Out of 9 crystals that contain nitrogen, we want one whose effective hole mass comes to 1.27 mₑ, with a tolerance of 0.05 mₑ. The effective hole mass is computed with PBE in the unnamed code, one candidate after another.

Here are the band gaps of the candidates, all from earlier calculations.

```
candidate,structure,band gap (eV)
ScIn2N3,Cmc2_1,1.00
Y2Al2GaInN6,P1,2.29
Ga3InN4,P3m1,0.59
YSc2InN4,R3m,0.79
Y2Sc3AlN6,C2,0.51
Lu2Si3N4O3,P-42_1m,2.61
Al4GaBN6,Cm,3.72
Y2AlN3,C2/m,0.68
Sc2Al2GaInN6,Cm,2.31
```

Among crystals that contain nitrogen, a larger band gap mostly goes with a larger effective hole mass, according to earlier results. That helps us decide which candidate to try.

For Y2Al2GaInN6, the first crystal we try, the result is 1.56 mₑ.

Too high. We pick ScIn2N3, whose band gap is smaller at 1.00 eV, and obtain 1.45 mₑ.

The value is above the target, so we go to a smaller band gap. Y2AlN3, with 0.68 eV, gives 0.34 mₑ.

Fitting a straight line to the last two results gives a band gap of about 0.95 eV. The best match left is YSc2InN4 (0.79 eV), which comes out at 0.42 mₑ.

After four runs, the search ends without a match. Going by the results so far and the rule we used to choose candidates, the crystal we want should have a band gap between 0.79 eV and 1.00 eV, but none of the untried candidates falls in that range. The closest result was the one for ScIn2N3, at 1.45 mₑ.